### Tuning the minimum direct gap of BaSrTi2O6 (Pm) by pressure

Problem: find the pressure for which the minimum direct gap of BaSrTi2O6 (Pm) equals 4.75 eV within a tolerance of 0.02 eV. Calculations use PBE0 in VASP. All structures had been relaxed with PBE before these calculations were made. Consider only 0, 2, 4 and 6 GPa, since runs at any other setting are not possible here.

We begin at 0 GPa and obtain 4.90 eV.

The first value is too high, and it was obtained at an end of the range. Only one direction is left. Setting 4 GPa gives 4.63 eV.

Drawing a straight line through the last two results puts the target near 2.2 GPa. The closest setting available is 2 GPa. It gives 4.75 eV.

The value is accepted. In total, three runs were made.